We look among 10 films that contain europium for one with a surface energy of 0.407 J/m², to within 0.020 J/m². Each candidate is calculated separately with MACE-MPA-0 in MACE.

Earlier calculations give the following values of mean nearest-neighbour distance for the candidates:

\begin{tabular}{lrrr}
\hline
candidate & crystal structure & film & mean nearest-neighbour distance (Å) \\
\hline
EuAl4(100) & I4/mmm & 4.3 Å & 2.78 \\
EuGe2(11-20) & P6/mmm & 8.8 Å & 2.77 \\
KEuAl2Au2(010) & Cm & 4.9 Å & 2.79 \\
EuAl2GaAs(11-20) & P3m1 & 8.5 Å & 2.65 \\
EuGdO2(11-20) & R3m & 3.8 Å & 2.24 \\
EuMg(110) & CsCl type & 11.3 Å & 3.46 \\
EuS(001) & rock salt & 8.8 Å & 2.91 \\
CaEu(11-20) & WC type & 5.8 Å & 3.90 \\
EuZn2P2(11-20) & P-3m1 & 6.0 Å & 2.53 \\
EuPd2Si2(100) & I4/mmm & 4.2 Å & 2.55 \\
\hline
\end{tabular}

We rely on a trend seen earlier for films that contain europium: where the mean nearest-neighbour distance is larger, the surface energy is mostly lower. This helps decide which candidate comes next.

We start with EuPd2Si2(100). It gives 1.048 J/m².

That is above the target, so the next candidate should have a larger mean nearest-neighbour distance: EuMg(110), whose mean nearest-neighbour distance is 3.46 Å. It gives 0.533 J/m².

Since the value is too high, the next choice is CaEu(11-20), whose mean nearest-neighbour distance of 3.90 Å is larger. It yields 0.408 J/m².

This crystal falls within the tolerance of the target, so the search ends with it.